# A crystal with the wanted band gap among crystals that contain gallium

The question was which of these 15 crystals that contain gallium has a band gap of 0.9 eV, give or take 0.2 eV. I ran the candidates one by one with HSE03 in the unnamed code. All crystal structures come from an earlier relaxation with PBEsol.

Each candidate's mean atomic mass was already available:

| candidate | structure | mean atomic mass (u) |
|---|---|---|
| AlGaSbP | P222_1 | 62 |
| GaP | rock salt | 50 |
| Sc2GaN3 | Cmc2_1 | 34 |
| Ga2SbP | R3m | 73 |
| Al4GaB7N12 | P3m1 | 18 |
| GaIn3As2P2 | P-4m2 | 78 |
| ScGa2Cu3O6 | C2/m | 39 |
| GaTlSe2 | R-3m | 108 |
| ScAlGa2O6 | Cm | 31 |
| GaBiO3 | R32 | 65 |
| AlGa4P5 | R3m | 46 |
| GaFe2BiO6 | R3 | 49 |
| AlGaIn4As6 | P3m1 | 84 |
| Sc4AlGaIn4N10 | Pm | 44 |
| AlGaSbN | P222_1 | 58 |

Earlier results for crystals that contain gallium show that those with a higher mean atomic mass mostly have a smaller band gap. I used that to pick the next candidate.

1. First up was ScAlGa2O6. The result was 4.6 eV.
2. That is too high, so I picked a crystal with a higher mean atomic mass: AlGaIn4As6, at 84 u. It gave 0.4 eV.
3. A straight line through the last two results puts the target at a mean atomic mass of about 78 u. Of those left, GaIn3As2P2 comes nearest, at 78 u. It gave 0.9 eV.

This one fits, so I stopped here.